**Adjusting strain along [0001] under uniaxial stress to reach a set minimum direct gap for Mg2ZnCd4Se7 (R3m)**

This section looks for the strain along [0001] under uniaxial stress at which the minimum direct gap of Mg2ZnCd4Se7 (R3m) is 0.794 eV, within 0.005 eV. All runs use PBEsol in Quantum ESPRESSO 7.5. The accessible settings are limited to 0, +1, +2 and +3 %, and no intermediate values can be run.

A first run at 0 % yields 0.825 eV. With the first run at the end of the available range and its result too high, all remaining candidates lie on one side. +2 % is tried next and gives 0.763 eV.

The last two runs, joined by a straight line, put the target near +1.0 %. +1 % is the closest available setting and gives 0.795 eV. This meets the target of 0.794 eV within the tolerance, and no further runs are needed after three runs.